Finding the pressure that gives Mo2Te3Se (P3m1) a chosen minimum direct gap

This section determines the pressure that brings the minimum direct gap of Mo2Te3Se (P3m1) to 0.891 eV within 0.006 eV. The calculations use rev-vdW-DF2 in Quantum ESPRESSO. Our calculations admit no settings other than 0, 1, 2 and 4 GPa.

A first calculation at 0 GPa returns 0.827 eV.

An extreme setting starts the search, and its result falls short of the target. This leaves candidates on one side only. Among them, 1 GPa comes next and gives 0.862 eV.

From a linear estimate through the last two points, the target lies at about 1.8 GPa. At 2 GPa, the closest available setting, the calculation gives 0.892 eV.

The value falls within the tolerance, which concludes the search.